This study seeks the biaxial strain in the (001) plane that brings the minimum direct gap of Al3GaO6 (Pm) to 3.179 eV, within 0.020 eV, by means of PBEsol calculations with VASP. Calculations could be carried out only at 0, +0.8, +1.6 and +2.4 %.

An initial calculation at 0 % yields 3.292 eV.

A result that is too high at the outermost setting leaves only one direction open. The subsequent run therefore used +0.8 %, for which the value was 3.177 eV.

This value lies within the tolerance, and the search therefore ends after two runs.